## Locating the share of As replaced by Bi that yields a desired lattice parameter b for Cd2Ge2As3P (C2)

The aim is a lattice parameter b of 6.57 Å (tolerance 0.03 Å) for Cd2Ge2As3P (C2), to be reached by varying the share of As replaced by Bi. Calculations use PET-OMat-S in UPET. The accessible settings are restricted to 0, 33.3, 66.7 and 100 %.

The search begins at 66.7 %, with a result of 6.39 Å.

The value is too low. To learn which way to move, a second run at 100 % is made, giving 6.57 Å. The result is close enough to the target of 6.57 Å, so no further runs are needed.